### Finding the biaxial strain in the (001) plane at which Ca3WO6 (P2_1/c) reaches a chosen band gap

The aim here is to find the biaxial strain in the (001) plane at which the band gap of Ca3WO6 (P2_1/c) reaches 3.111 eV, within 0.006 eV. This is done with calculations using PBE in VASP. No settings other than -0.8, 0, +0.8 and +1.6 % can be used in the calculations.

The value at 0 %, the first setting tried, is 3.145 eV. The result lies above the target, but with only one run it is not clear which way to move. A second run at +0.8 % gives 3.108 eV. This meets the target of 3.111 eV within the tolerance, and the search ends.